The aim is to find the biaxial strain in the (001) plane at which the volume per atom of TiNbSi4 (C2/m) equals 14.405 Å³ to within 0.020 Å³. I use r2SCAN calculations carried out with VASP. Calculations were feasible at -0.75, 0, +0.75 and +1.5 % and at no other setting.

I begin at +1.5 %, where I find 14.865 Å³. At this point my result was too high. It is known that stretching a crystal usually gives it more volume, so the next setting I chose was 0 %, and it yielded 14.563 Å³. Following a straight line through the last two runs, the target should lie near −0.78 %. The nearest available setting, −0.75 %, gives 14.412 Å³. The result agrees with 14.405 Å³ within the tolerance, which concluded the search. In total I made three runs.